We calculate the mean nearest-neighbour distance of 15 crystals of two elements one by one with r2SCAN+rVV10 in VASP until one reaches 2.3326 Å within 0.0400 Å.

The mean atomic mass of each candidate is already known and appears in the following table.

| candidate | structure | mean atomic mass (u) |
|---|---|---|
| MnFe3 | Cu3Au type | 56 |
| Al3Ir | Cu3Au type | 68 |
| Ag3Hg | Cu3Au type | 131 |
| MgAg3 | Cu3Au type | 87 |
| B2Te5 | I4/m | 94 |
| HfS2 | P6_3/mmc | 81 |
| NiSi | Pmmn | 43 |
| ZrCl | R-3m | 63 |
| VSe | WC type | 65 |
| MoB2 | P6/mmm | 39 |
| ZrAs | rock salt | 83 |
| LiB | P6_3/mmc | 9 |
| VAl3 | I4/mmm | 33 |
| LiS | P6_3/mmc | 20 |
| AsP | R3m | 53 |

Earlier results establish a rule that holds for crystals of two elements: the mean atomic mass and the mean nearest-neighbour distance mostly rise together. This rule steers the search. Our first calculation, for B2Te5, gives a mean nearest-neighbour distance of 2.3901 Å. We continue with MgAg3, whose mean atomic mass is lower at 87 u, because the last result is too high. This yields 2.8988 Å. For MgAg3, the result departs from the target despite the rule of thumb. The mean atomic mass alone does not determine the outcome. Since the result is too high, the next candidate has a lower mean atomic mass. We choose LiS (20 u) and obtain 2.3582 Å. This crystal meets the target of 2.3326 Å, and the search stops.